This search aimed to find the pressure that brings the mean nearest-neighbour distance of Zr2Hf5N7 (C2/m) to 2.2367 Å, within 0.0020 Å. All runs used vdW-DF-cx in SIESTA. The possible settings were 0, 3, 6 and 9 GPa, and runs were restricted to these.

A first run was made at 0 GPa and gave 2.2489 Å. Because pressure usually brings the atoms closer together and the last result was too high, the next setting followed directly: 6 GPa. Its run gave 2.2336 Å.

With the target between the runs at 0 GPa and 6 GPa, we chose 3 GPa from the range between them. The result was 2.2413 Å. Neither 3 GPa nor 6 GPa gave a result within the tolerance, although 2.2367 Å lay between their results and no setting exists between them. The nearer one was 6 GPa, at 2.2336 Å. Interpolating linearly gave roughly 4.8 GPa for the target.